The question is at which share of Si replaced by Ta the density of SiC (zinc blende) reaches 9.114 g/cm³, within 0.400 g/cm³, and MACE-MPA-0 calculations in MACE are used to find it. Runs are only possible at 0, 25, 50, 75 and 100 %, so the answer has to come from one of those settings.

Starting at 50 %, the calculation yields 7.990 g/cm³. That is too low, and since a single run does not show which way to go, a second run was made at 25 %, giving 5.686 g/cm³. The last step went the wrong way, so the next run is on the other side, at 75 %, giving 9.968 g/cm³. No available setting hits the target. The neighbouring settings 50 % and 75 % bracket 9.114 g/cm³, yet both miss it by more than the tolerance, with 75 % coming closest at 9.968 g/cm³. Interpolating linearly between them puts the target at roughly 64 %.